# Selection by ionisation energy within sheets that contain phosphorus

The aim of this search is to find which of 11 sheets that contain phosphorus has an ionisation energy of 5.4 eV, within 0.1 eV. The ionisation energy is calculated for one candidate at a time with PBE in VASP 6.6.1. Prior to these calculations, the crystal structures had been relaxed with PBEsol. For each candidate, the band gap has been determined in earlier calculations. These values are as follows.

```
candidate	band gap (eV)
SbP	0.3
PbP	0.7
CdSnP2S6	1.9
CrPS4	0.7
AsP	0.6
MnGeP2S6	0.9
GeP	1.7
MnGeP2Se6	0.6
SiP	1.9
CoPS4	0.8
AlPS4	2.1
```

For sheets that contain phosphorus, a larger band gap has mostly been accompanied by a higher ionisation energy in earlier results. This relation is used to direct the search. The search started from GeP, for which the calculated ionisation energy is 5.6 eV. The result lies above the target. Accordingly, MnGeP2S6 was selected, whose band gap of 0.9 eV is smaller. Its calculation yielded 5.4 eV. As this agrees with the target of 5.4 eV, the crystal in question is the one sought, found after two runs.